## Search over biaxial strain in the (001) plane for a target mean nearest-neighbour distance of Sc8AlInN10 (P2/m)

We look for the biaxial strain in the (001) plane that brings the mean nearest-neighbour distance of Sc8AlInN10 (P2/m) to 2.197 Å, to within 0.002 Å, with LDA calculations run in VASP. Runs can be done only at 0, +1.5, +3 and +4.5 %.

At 0 %, the first result is 2.184 Å. So far the result is too low, and stretching a crystal usually moves its atoms apart. The search therefore moves to +3 % and obtains 2.210 Å. A straight line through the last two results points to roughly +1.5 %. We take +1.5 %, the nearest setting available, and get 2.198 Å. That meets the target 2.197 Å within the tolerance. Search complete after three runs.

For reference, the following table collects the runs described above in the order in which they were made.

```
strain (%)	mean nearest-neighbour distance (Å)
0	2.184
3	2.210
1.5	2.198
```